BaS (rock salt): adjusting share of S replaced by Te to reach a set mean nearest-neighbour distance

To find the share of S replaced by Te at which the mean nearest-neighbour distance of BaS (rock salt) comes to 3.286 Å within 0.020 Å, we ran r2SCAN+D3(BJ) calculations in VASP. The possible settings were 0, 25, 50, 75 and 100 %, and runs were restricted to these.

We started at 75 %, which gave 3.445 Å.

Because the value was too high and one run gave no direction, we made a second run at 50 %. It came out at 3.371 Å.

Following a straight line through the last two points, the target should be reached near 21 %. We used 25 %, the nearest available setting, and obtained 3.289 Å.

The value was within the tolerance, so we stopped after three runs.